Among 11 films with (100) faces that contain oxygen, which one reaches an electron affinity of 5.25 eV, within 0.20 eV? Calculations with LDA in GPAW 26.7.0 go through them one at a time. Structure relaxation was done separately, with PBE, ahead of the calculations reported here.

Each candidate's band gap is available from earlier work, summarised here:

| candidate | crystal structure | film | band gap (eV) |
|---|---|---|---|
| HfGeO4(100) | I-4m2 | 7.7 Å | 2.50 |
| ZrO2(100) | P4_2/nmc | 9.1 Å | 2.70 |
| Li2SO4(100) | P2_1/c | 8.1 Å | 5.79 |
| SiO2(100) | P4_12_12 | 10.2 Å | 2.22 |
| VAlO4(100) | I-4m2 | 3.7 Å | 2.72 |
| HfSnO4(100) | Cmmm | 10.3 Å | 0.95 |
| SnO2(100) | – | 7 Å, O at the surface | 1.48 |
| Ga2O3(100) | C2/m | 18.2 Å | 1.88 |
| Mg5CdO6(100) | C2/m | 9.2 Å | 0.88 |
| NbGaO4(100) | Cmmm | 13.1 Å | 1.10 |
| HfO2(100) | P4_2/nmc | 9.0 Å | 3.07 |

Previous results for films with (100) faces that contain oxygen point to a simple pattern. Where the band gap is larger, the electron affinity is mostly smaller, and the search follows that.

1. First up is HfGeO4(100), which gives 4.52 eV.
2. The result is below the target. Moving to a smaller band gap, we try Ga2O3(100) (1.88 eV), which gives 5.51 eV.
3. By a straight line through the two latest points, the target corresponds to a band gap of about 2.04 eV. We pick SiO2(100), at 2.22 eV, and get 5.15 eV.

This crystal meets the target, so the search is done.